### Matching a desired minimum direct gap across crystals of three elements

We sought which of 8 crystals of three elements has a minimum direct gap of 1.2 eV, within 0.1 eV, calculating the minimum direct gap one candidate at a time with HSEsol in VASP 6.6.1. The geometries were taken from earlier relaxations performed with r2SCAN+rVV10.

Each candidate's mean atomic mass, known in advance, is listed below.

| candidate | structure | mean atomic mass (u) |
|---|---|---|
| PbBi2Te4 | R-3m | 162.22 |
| SnSeS | Pm | 76.58 |
| CdGeO2 | P4/nmm | 54.26 |
| AlBN2 | Aem2 | 16.45 |
| GeSeS | Pm | 61.22 |
| GeBi2Te4 | R3m | 143.00 |
| NiPS3 | C2/m | 37.17 |
| WMoSe4 | C2/m | 99.28 |

Among crystals of three elements, a higher mean atomic mass has mostly gone with a smaller minimum direct gap in earlier results, and the choice of candidates is guided by this.

The first candidate is AlBN2, with a calculated minimum direct gap of 4.5 eV.

With the result above the target, we turned to GeBi2Te4, whose mean atomic mass of 143.00 u is higher, and found 0.5 eV.

Since the result falls short of the target, we moved to a lower mean atomic mass and calculated WMoSe4 (99.28 u), obtaining 1.8 eV.

The search therefore concludes without finding a suitable crystal. According to the guiding rule and the values obtained so far, the mean atomic mass of the wanted crystal should lie between 99.28 u and 143.00 u, but every untried candidate lies outside this window. The nearest value, 1.8 eV, was found for WMoSe4.